**Finding the right pressure for a target Fermi velocity in ScAl3 (Cu3Au type)**

My question here is simple: what pressure brings the Fermi velocity of ScAl3 (Cu3Au type) to 6.923 ×10⁵ m/s, give or take 0.050 ×10⁵ m/s? To find out, I ran LDA calculations in Elk. Before these calculations, I had relaxed the crystal structures with PBE. The settings available to me were limited to 0, 4, 8 and 12 GPa.

I began with 12 GPa, which gives 7.822 ×10⁵ m/s. At the edge of the available range, the first setting gives a value above the target. The search is thus restricted to one side. Setting 8 GPa is tried next and yields 7.560 ×10⁵ m/s. The linear estimate from the last two runs is about -1.7 GPa. The nearest setting I can use is 0 GPa, which gives 6.898 ×10⁵ m/s. Since this is within the tolerance, there was no need for another run.